# The formation energy of crystals that contain rubidium and the search for a target value

Among 9 crystals that contain rubidium, one with a formation energy of -2.28 eV/atom (tolerance 0.04 eV/atom) is sought. Each candidate is calculated in turn with PBE+U in VASP.

The table gives the known mean atomic mass for every candidate.

| candidate | structure | mean atomic mass (u) |
|---|---|---|
| RbV2FeO7 | P2/c | 32 |
| RbMn4F13 | I-4 | 31 |
| CsRbVF6 | Cmcm | 43 |
| CsRbCoF4 | Pnma | 50 |
| CsRb2CrO3 | P2_13 | 58 |
| Rb5KCo2O5 | Cm | 51 |
| Rb4V2O5 | P2_1/c | 48 |
| RbFePO4 | P2_1 | 34 |
| RbK2VO4 | P-1 | 35 |

Guide: for crystals that contain rubidium, earlier results show a higher formation energy mostly where the mean atomic mass is higher.

Rb5KCo2O5 comes first and yields -1.37 eV/atom. The result is too high. RbFePO4, with the lower mean atomic mass of 34 u, follows and gives -2.44 eV/atom. A straight line through the last two results puts the target at a mean atomic mass of about 37 u. Nearest among those left is RbK2VO4 (35 u), which gives -2.30 eV/atom. This matches -2.28 eV/atom within the tolerance, so this crystal is the one looked for.